I searched 16 crystals that contain platinum for a density of 10.442 g/cm³ within 0.400 g/cm³. The density of each candidate was computed individually with PET-OMat-S in UPET 0.3.1.

For all candidates the mean atomic mass is known beforehand, as shown here.

| candidate | mean atomic mass (u) |
|---|---|
| Pt2SiGe (Cm) | 122.7 |
| Cu7Ag2Pt3 (P-4m2) | 103.8 |
| Sc4GaPt3 (R-3m) | 104.3 |
| Ni3Pt (Cmmm) | 92.8 |
| Hf2CoPt3Si4 (C222) | 111.3 |
| Co4PdPt3 (Pmmm) | 115.9 |
| Fe2Co2Ni3Pt (I4mm) | 75.1 |
| Pt5Mo (Cm) | 178.6 |
| Ni3Pt3Si2Ge (P-6) | 98.9 |
| FePdPt2 (P4/mmm) | 138.1 |
| PtRu7 (Im-3m) | 112.8 |
| Fe2Ni3Pt3 (P-4m2) | 109.1 |
| NiPt3 (Cu3Au type) | 161.0 |
| InPt2As (Pmn2_1) | 145.0 |
| YPt5 (P6/mmm) | 177.4 |
| Co3PtSi4 (Pm) | 60.5 |

Earlier results for crystals that contain platinum show that those with a higher mean atomic mass mostly have a higher density, and I used this to guide the choice.

A first calculation for PtRu7 gave 12.927 g/cm³. As the result was above the target, the next candidate needed a lower mean atomic mass. Fe2Co2Ni3Pt, with 75.1 u, gave 10.640 g/cm³. This crystal is the one that was sought, and the search ended after two runs.